Searching crystals that contain mercury for a target elastic constant C11

Among 11 crystals that contain mercury, I want one whose elastic constant C11 is 86.6 GPa, within 2.0 GPa. I run PET-OMat-S+D3(BJ) in UPET, one candidate after another.

Known volumes per atom of the candidates, from earlier calculations:

```
candidate    structure  volume per atom (Å³)
HgCdTe2            R3m                  35.0
Hg2SeS            P3m1                  27.7
HgTe          wurtzite                  35.2
HgS        zinc blende                  25.9
Zn3HgS4           P3m1                  20.9
Zn2HgS3            R3m                  21.5
Hg6TeS5           P31m                  27.4
HgPbI4            P3m1                  38.7
Cd2HgS3           P3m1                  25.4
Hg2SeS           P-4m2                  27.7
Hg2TeS            P3m1                  30.5
```

Among crystals that contain mercury, a larger volume per atom has mostly gone with a lower elastic constant C11 in earlier results. This guides my choice.

The first calculation, for Hg6TeS5, gives 68.6 GPa. Too low a result was obtained, and the next candidate, Zn2HgS3, was picked for its smaller volume per atom of 21.5 Å³. Its result is 99.4 GPa. A straight line through the last two results puts the target at a volume per atom of about 24.0 Å³. Of those left, Cd2HgS3 comes nearest, at 25.4 Å³. It gives 85.5 GPa. This crystal fits, which ends the search.